Control of mean nearest-neighbour distance in Sc2AlInO6 (R3) by biaxial strain in the (0001) plane

For Sc2AlInO6 (R3), the biaxial strain in the (0001) plane is sought at which the mean nearest-neighbour distance equals 2.0124 Å to within 0.0020 Å. Each run uses SevenNet-0 in SevenNet. Calculations are available only at -2, -1, 0, +1 and +2 %.

A first calculation at -2 % gives 1.9842 Å. It is known that stretching a crystal usually moves its atoms apart. With the value so far too low, the search moves to -1 %, which yields 1.9927 Å. A straight line through the last two runs reaches the target at about +1.3 %. The nearest available setting is +1 %, which gives 2.0113 Å. At +1 %, with 2.0113 Å, the result lies within the tolerance, and the search ends after three runs.